Which biaxial strain in the (001) plane gives the wanted strain normal to the plane for ZrO2 (P2_1/c)

Question: at which biaxial strain in the (001) plane does the strain normal to the plane of ZrO2 (P2_1/c) come to 3.894 %, within 0.300 %? I answer it with rigid-ion Morse calculations in LAMMPS 22 Jul 2025. I can only run the calculation at -3, -1.5, +1.5 and +3 %.

At -1.5 % the result is 1.941 %. Current result: too low. Because a crystal that is stretched in a plane usually gets thinner across it, the next setting is -3 %. It gives 4.036 %. That is within the tolerance, so I stop here. Between the runs, the exact target of 3.894 % would lie at about -2.90 %.